For La4LuYO9 (Cm), the biaxial strain in the (100) plane is varied until the volume per atom reaches 15.744 Å³, within 0.010 Å³. Each value comes from MACE-MPA-0 in MACE 0.3.16. Settings available for runs: -0.5, 0, +0.5 and +1 %. Intermediate values are not covered.

Starting at 0 %, the result is 15.662 Å³. The current result is too low, and stretching a crystal usually gives it more volume. The search therefore moves to +1 % and obtains 15.832 Å³.

From a linear estimate the target lies at about +0.48 %. Running at the nearest setting, +0.5 %, yields 15.744 Å³. The result lies within the tolerance, and the search ends after three runs.